We look for the biaxial strain in the (0001) plane at which Si (P6_3/mmc) has a mean nearest-neighbour distance of 2.348 Å (to within 0.001 Å), using PET-OMAD-S in UPET 0.3.1. Runs can be performed at 0, +1, +2 and +3 %, but not at any intermediate setting.

We start at +1 %, which gives 2.363 Å.

The value we have is too high, and stretching a crystal usually moves its atoms apart. This places the next run at 0 %, which returns 2.348 Å. This is within the tolerance, so the search ends here after two runs.